Here is how I looked for the strain along [11-20] under uniaxial stress that brings the band gap of YScIn2N4 (R-3m) to 1.735 eV, within 0.020 eV. All runs used AM05 in VASP 6.6.1. Before these calculations, I relaxed the structures with r2SCAN. The setup allows runs at -4.5, -3, -1.5 and 0 %, but not at any other setting.

First I tried 0 % and got 1.863 eV. After the first result came back too high at an end of the range, the search could only go one way. −1.5 % was next in line and returned 1.744 eV. With that, the target of 1.735 eV is met within the tolerance, and the search is done.